**Finding the biaxial strain in the (001) plane that gives AlN (rock salt) its target minimum direct gap**

The question for AlN (rock salt) is at which biaxial strain in the (001) plane its minimum direct gap reaches 6.73 eV, within 0.01 eV. We answer it with r2SCAN calculations in the unnamed code. For this study, runs are limited to -3.6, -2.4, -1.2 and 0 %, with nothing in between.

At -1.2 %, the first result is 6.64 eV. Too low so far. One run is not enough to know which way to go, so a second one at 0 % follows, giving 6.53 eV. The straight line through the two most recent runs hits the target around -2.2 %. At -2.4 %, the nearest available setting, we get 6.73 eV. The search ends here, since this is within the tolerance. Total: three runs.